Which biaxial strain in the (0001) plane gives ZnCdSeS (P3m1) a density of 4.759 g/cm³, within 0.010 g/cm³? Runs with PET-OMat-S in UPET settle it. No setting other than -1, 0, +1 and +2 % can be run.

Starting point: 0 %, giving 4.824 g/cm³. So far the result is too high, and stretching a crystal usually lowers its density. The search therefore moves to +1 % and obtains 4.760 g/cm³. That meets the target 4.759 g/cm³ within the tolerance. Search complete after two runs.